Screening of crystals with the half-Heusler structure for a prescribed entropy at 298 K

Among 12 crystals with the half-Heusler structure, one with an entropy at 298 K of 32.1 J/(K·mol of atoms) within 0.3 J/(K·mol of atoms) is searched for. Each candidate is calculated in turn with PBEsol using Quantum ESPRESSO. Earlier calculations give the following values of volume per atom for the candidates.

\begin{tabular}{lr}
\hline
candidate & volume per atom (Å³) \\
\hline
MgNiAs & 15.630 \\
ScAuGe & 19.772 \\
CaMgGe & 25.170 \\
TiPtGe & 17.274 \\
NbRuSb & 19.128 \\
NaAlGe & 20.905 \\
RbKTe & 46.942 \\
LiMgN & 10.196 \\
PdPtSi & 15.139 \\
LiMgAs & 19.430 \\
VRuSi & 15.074 \\
TiIrSb & 18.968 \\
\hline
\end{tabular}

Earlier results for crystals with the half-Heusler structure show that those with a larger volume per atom mostly have a higher entropy at 298 K. This is used to guide the choice of candidates.

NaAlGe is calculated first, giving 29.6 J/(K·mol of atoms). The result is too low. CaMgGe, whose volume per atom is larger at 25.170 Å³, follows and gives 31.9 J/(K·mol of atoms). The crystal sought is thus identified after two runs.